### GeO2 (rutile): determination of the pressure that yields a specified lattice parameter c

This section determines the pressure required for GeO2 (rutile) to reach a lattice parameter c of 2.9023 Å within 0.0020 Å. All runs were performed in SIESTA at the LDA level. Only the settings 0, 4, 8, 12 and 16 GPa can be used for the runs.

Starting at 0 GPa gave 2.9057 Å. Because pressure usually shortens the lattice parameters, a result that is too high indicates on which side the next setting lies. 8 GPa was therefore run, giving 2.8901 Å. The target lies between the results at 0 GPa and 8 GPa, so 4 GPa, between the two, was tried next. It gave 2.8981 Å. It was found that 2.9023 Å falls between the results for 0 GPa and 4 GPa, which are neighbouring settings, while neither result is within the tolerance. The search was therefore ended without a match. 0 GPa is the closest, at 2.9057 Å. A linear estimate places the target at about 1.8 GPa.